A search was made for the biaxial strain in the (100) plane at which the volume per atom of Ta2O5 (Pmmn) equals 14.040 Å³ to within 0.010 Å³, using PET-OMat-S as implemented in UPET. Only the settings -0.5, 0, +0.5 and +1 % can be examined, as the runs are restricted to these values.

Starting at 0 %, the calculation gives 14.137 Å³.

It is known that stretching a crystal usually gives it more volume. As the result so far was too high, the search continued with −0.5 %, yielding 14.046 Å³. The result of 14.046 Å³ at −0.5 % lies within the tolerance, and the search ends after two runs.